# Screening crystals of space group R3m that contain carbon for a target density of states near the Fermi level

The task is to find, among 8 crystals of space group R3m that contain carbon, a crystal with a density of states near the Fermi level of 0.26 states/eV per atom. The tolerance is 0.02 states/eV per atom. The calculations use HSE06 in the unnamed code, one candidate at a time. The structures used here were not relaxed with the same method. Their relaxation had been done with r2SCAN. For every candidate, the mean atomic mass is known beforehand. The following table gives it.

<table>
<tr><th>candidate</th><th>mean atomic mass (u)</th></tr>
<tr><td>Ti2AlC</td><td>34</td></tr>
<tr><td>Si6GeC</td><td>32</td></tr>
<tr><td>Si7C</td><td>26</td></tr>
<tr><td>Nb2AlC</td><td>56</td></tr>
<tr><td>Ta2AlC</td><td>100</td></tr>
<tr><td>Si3Ge4C</td><td>48</td></tr>
<tr><td>V2AlC</td><td>35</td></tr>
<tr><td>V2GeC</td><td>47</td></tr>
</table>

Earlier results for crystals of space group R3m that contain carbon help here. In them, mean atomic mass and density of states near the Fermi level mostly increase together. The choice of candidate follows from this.

We start with V2AlC. The calculation gives 0.42 states/eV per atom.

Since the result is too high, the next candidate has a lower mean atomic mass. It is Si6GeC, whose mean atomic mass is 32 u. The calculation gives 0.02 states/eV per atom.

This is below the target. A higher mean atomic mass should help. Ti2AlC has a mean atomic mass of 34 u, and its result is 0.25 states/eV per atom.

The result lies within the tolerance. So this is the crystal sought.